The task is to find which of 12 crystals of space group R3m that contain phosphorus has a Young's modulus of 114.84 GPa, within 2.00 GPa. The Young's modulus is calculated for one candidate at a time with PBE in the unnamed plane-wave code. Earlier calculations give the following values of formation energy for the candidates.

```json
[
  {"candidate": "GaInSbP", "formation energy (eV/atom)": -0.208},
  {"candidate": "Al2Ga3As4P", "formation energy (eV/atom)": -0.419},
  {"candidate": "InBSbP", "formation energy (eV/atom)": 0.114},
  {"candidate": "Ti2InNi2P", "formation energy (eV/atom)": -0.538},
  {"candidate": "Al5AsP4", "formation energy (eV/atom)": -0.602},
  {"candidate": "Al2In3P5", "formation energy (eV/atom)": -0.370},
  {"candidate": "Al5As2P3", "formation energy (eV/atom)": -0.570},
  {"candidate": "AlInSbP", "formation energy (eV/atom)": -0.240},
  {"candidate": "In5AsP4", "formation energy (eV/atom)": -0.237},
  {"candidate": "Al2GaIn2P5", "formation energy (eV/atom)": -0.406},
  {"candidate": "In4P3N", "formation energy (eV/atom)": -0.031},
  {"candidate": "Al2AsP", "formation energy (eV/atom)": -0.555}
]
```

For crystals of space group R3m that contain phosphorus, earlier results indicate that the Young's modulus is mostly lower where the formation energy is higher. This trend is used to select the next candidate. In5AsP4 is calculated first. Its Young's modulus is 76.31 GPa. With the value too low, the next choice is Al2AsP, whose formation energy of -0.555 eV/atom is lower. The calculation gives 108.75 GPa. Since the value falls short of the target, the search moves to a lower formation energy and takes Al5AsP4 (-0.602 eV/atom). Its result is 114.53 GPa. The value is within the tolerance of the target, so this is the crystal that was looked for, and three runs were needed.